## Selecting from crystals of three elements by band gap

Among 12 crystals of three elements, we looked for a band gap of 2.790 eV, within 0.100 eV. The band gap was computed with G0W0@PBE in VASP 6.6.1 for one candidate at a time. The crystal structures had been relaxed beforehand with PBE+D3(BJ).

For each candidate, the table gives the known mean atomic mass.

| candidate | structure | mean atomic mass (u) |
|---|---|---|
| Ga3InTe4 | P3m1 | 104.3 |
| GaInS2 | P-3m1 | 62.2 |
| CrWO6 | Pm | 41.5 |
| GaIn3S4 | P3m1 | 67.8 |
| Sb2Te2Se | R3m | 115.5 |
| La2I3Cl3 | Amm2 | 95.6 |
| SiGeS4 | P-4m2 | 38.2 |
| LiGaS2 | P-4m2 | 35.2 |
| GaAlN2 | P-6m2 | 31.2 |
| MoAsBr | R3m | 83.6 |
| MoTeS | P6_3mc | 85.2 |
| Mo4Se3S5 | Pm | 65.1 |

We guided the choice by a trend seen in earlier results for crystals of three elements. Those with a higher mean atomic mass mostly show a smaller band gap. For SiGeS4, the first candidate, the band gap is 2.645 eV. The result falls short of the target. LiGaS2, with its lower mean atomic mass of 35.2 u, gives 2.725 eV. It is therefore the crystal we were looking for. The search took two runs.